I looked for a mean nearest-neighbour distance of 2.663 Å, within 0.020 Å, among 13 crystals that contain silicon. Each candidate was calculated in turn, using PET-OMat-S in UPET.

The mean atomic mass is already known for every candidate. Here it is:

| candidate | structure | mean atomic mass (u) |
|---|---|---|
| SiSnC | C2/m | 52.94 |
| W3Si4Ge2 | Cm | 89.90 |
| Si3Ge | C2/m | 39.22 |
| NiPd2RuSi8 | Cm | 49.77 |
| Si9C | I-4 | 26.48 |
| Si6GeSn | P-42m | 44.98 |
| Si3Ge2C3 | Fmm2 | 33.19 |
| Ni2PdPtSiGe3 | Pm | 83.11 |
| WSiGe | Cmcm | 94.85 |
| LuMnCoSi2 | I-4m2 | 69.00 |
| HfTi2TaSi4 | Pmm2 | 70.94 |
| Si4Ge3Sn3 | Imm2 | 68.64 |
| Si2Ge2SnC | I-4m2 | 55.36 |

Among crystals that contain silicon, a higher mean atomic mass mostly goes with a larger mean nearest-neighbour distance. That guides the choice here. Si2Ge2SnC came first, with a result of 2.262 Å. That is too low, so I picked a crystal with a higher mean atomic mass: W3Si4Ge2, at 89.90 u. It gave 2.625 Å. The last two results, on a straight line, call for a mean atomic mass near 93.52 u. Among the remaining crystals, WSiGe is closest with 94.85 u. Its result was 2.653 Å. That matches 2.663 Å within the tolerance. This is the one. It took three runs.